The goal is a density of states near the Fermi level of 0.537 states/eV per atom, within 0.010 states/eV per atom. We test 8 films with (010) faces that contain germanium one by one, using PBEsol in CP2K.

Known values of mean nearest-neighbour distance from earlier calculations:

```
candidate,crystal structure,film,mean nearest-neighbour distance (Å)
PtIrGe2(010),Pmn2_1,11.0 Å,2.486
GeC3N4(010),–,"11 Å, Ge at the surface",1.500
TiGe2(010),Fddd,10.7 Å,2.618
Ru2SiGe(010),Pmn2_1,11.7 Å,2.452
Cu2GeSe2S(010),Imm2,11.5 Å,2.285
Si3Ge4Sn2C(010),Imm2,6.0 Å,2.373
PtGe2(010),Pnnm,6.2 Å,2.490
YGe(010),Cmcm,10.8 Å,2.846
```

Among films with (010) faces that contain germanium, those with a larger mean nearest-neighbour distance mostly have a higher density of states near the Fermi level, according to earlier results. The search uses this trend.

The search begins with PtIrGe2(010), which gives 0.511 states/eV per atom. Below the target, the search moves to a larger mean nearest-neighbour distance and takes PtGe2(010) (2.490 Å). This gives 0.529 states/eV per atom. This is the crystal sought. In total, two runs were made.